Target: a reflectance at 589 nm of 14.0 % (tolerance 0.2 %) for SrSnO3 (Imma), to be reached by adjusting the biaxial strain in the (100) plane. Method PBEsol, code VASP. Only the settings -2, -1, 0, +1 and +2 % are available for runs.

The first run, at 0 %, gives 15.2 %. Too high. To find the direction, a second run follows at -2 %, giving 14.0 %. That meets the target of 14.0 %. Search complete.